Suppose we need the volume per atom of Si4Ge (R3m) to be 20.6 Å³, within 0.1 Å³. Calculations with PBEsol in SIESTA tell us which biaxial strain in the (10-10) plane achieves this. Calculations are available only at the following settings: -1, 0, +1 and +2 %.

The search opens with a run at 0 %, which gives 20.9 Å³.
With the result too high, we can rely on a simple physical fact: stretching a crystal usually gives it more volume. The setting that this suggests next is −1 %, and it gives 20.6 Å³.
This is within the tolerance, so the search ends here after two runs.